# Volume per atom of NiCuIr (P3m1) as a function of share of Ni replaced by Pt

Using UPET with PET-OMat-S, we search for the share of Ni replaced by Pt that brings the volume per atom of NiCuIr (P3m1) to 13.683 Å³ within 0.070 Å³. Calculations are available only at 0, 33.3, 66.7 and 100 %.

A first calculation at 0 % yields 12.696 Å³. Since the first run used an end setting and fell short, the remaining candidates lie on one side only. The next run, at 66.7 %, gives 13.660 Å³. This meets the target of 13.683 Å³ within tolerance, ending the search after two runs.